The density of KLiTe2 (P6_3/mmc) as a function of pressure

I looked for the pressure at which KLiTe2 (P6_3/mmc) has a density of 3.76 g/cm³, allowing 0.02 g/cm³ either way, and used PET-OMAD-S in UPET for every run. Runs can be done at 0, 0.5, 1, 1.5 and 2 GPa and at no other setting.

The search began at 0 GPa, with a result of 3.69 g/cm³. At this point the result was too low. It is known that pressure raises the density, and that told me which side to search on. The next setting was 1 GPa, with a result of 3.89 g/cm³. The last two runs put the target at about 0.35 GPa on a straight line. At 0.5 GPa, the nearest available setting, I got 3.80 g/cm³. No setting met the tolerance. The target of 3.76 g/cm³ lies between the results for 0 GPa and 0.5 GPa, which are neighbouring settings, but neither result is close enough. The closer of the two is 0.5 GPa, at 3.80 g/cm³. A straight line between the two results reaches the target at about 0.32 GPa.